The aim is to find the share of Zn replaced by Cd at which ZnS (zinc blende) has a band gap of 1.445 eV within 0.060 eV, using WC calculations in GPAW. Lattice parameters and atomic positions were fixed at the values from an LDA relaxation. Runs are available only at 0, 25, 50, 75 and 100 %.

The first run, at 0 %, gives 2.184 eV. A run at one limit of the range gave a value that is too high. The search can only move inward from there. Next comes 50 %, with a result of 1.415 eV. The result matches the target of 1.445 eV within the tolerance, so the search stops after two runs.